**Pressure required for a target mean nearest-neighbour distance in Ca2OF2 (Cmmm)**

The question addressed is at which pressure the mean nearest-neighbour distance of Ca2OF2 (Cmmm) comes to 2.265 Å, within 0.002 Å. It is answered with PBEsol calculations in VASP 6.6.1. Calculations can be carried out at 0, 1.5, 3 and 4.5 GPa and at no other settings.

A first run is made at 0 GPa and gives 2.287 Å. The value obtained so far is too high. Since pressure usually brings the atoms closer together, 1.5 GPa was run next, and 2.279 Å was obtained. A straight line through the last two runs reaches the target at about 4.1 GPa. The nearest available setting, 4.5 GPa, gives 2.262 Å. A run at 3 GPa follows, as the target lies between the results at 1.5 GPa and 4.5 GPa. The value obtained is 2.270 Å. Neither 3 GPa nor 4.5 GPa gives a result within the tolerance, although the target of 2.265 Å lies between them and no setting exists between the two. The best of them is 4.5 GPa, at 2.262 Å. A straight line between their results meets 2.265 Å at about 3.9 GPa.